# Searching point defects in crystals that contain oxygen for a target change in volume per atom

Among 12 point defects in crystals that contain oxygen, we want the one whose change in volume per atom lies within 0.20 % of −0.81 %. We calculate the change in volume per atom for one candidate at a time with rVV10, using the unnamed plane-wave code.

The distances to the site's neighbours of the candidates, known from earlier calculations, are as follows:

\begin{tabular}{lrrr}
\hline
candidate & crystal structure & defect & mean distance to neighbours (Å) \\
\hline
MnFeH4O4 & P2/m & Ga-doped, cell of 40 atoms & 2.0372 \\
HgO & Pnma & Ga-doped, cell of 32 atoms & 1.8814 \\
MoO3 & Pnma & 12.5\% V & 1.8050 \\
TaWO4 & P-6m2 & Nb-doped, cell of 24 atoms & 2.1047 \\
Re3WO12 & Pmm2 & 8.33\% N & 1.7179 \\
PbO & Pbcm & Ga-doped, cell of 32 atoms & 2.0980 \\
AgNO2 & Imm2 & S-doped, cell of 32 atoms & 1.5385 \\
FeClO & P2/c & Se-doped, cell of 36 atoms & 2.3371 \\
SrBi2O4 & C2/m & S-doped, cell of 28 atoms & 2.5060 \\
MgZn2Hg3O6 & P3m1 & Ga-doped, cell of 36 atoms & 1.9248 \\
VClO & Pmmn & 25\% Se, +1.5\% biaxial strain in the (001) plane & 2.3634 \\
LiAlO2 & P4\_12\_12 & Zn-doped, cell of 32 atoms & 2.1375 \\
\hline
\end{tabular}

For point defects in crystals that contain oxygen, previous results indicate that the change in volume per atom mostly rises with the distance to the site's neighbours: a larger distance to the site's neighbours tends to mean a larger change in volume per atom. The choice of candidate follows this trend. First up is Ga-doped MgZn2Hg3O6, with a calculated change in volume per atom of −0.10 %. To bring the value down toward the target, we try a smaller distance to the site's neighbours. MoO3 with 12.5% V, at 1.8050 Å, gives −0.73 %. This crystal falls within the tolerance of the target, so the search ends with it.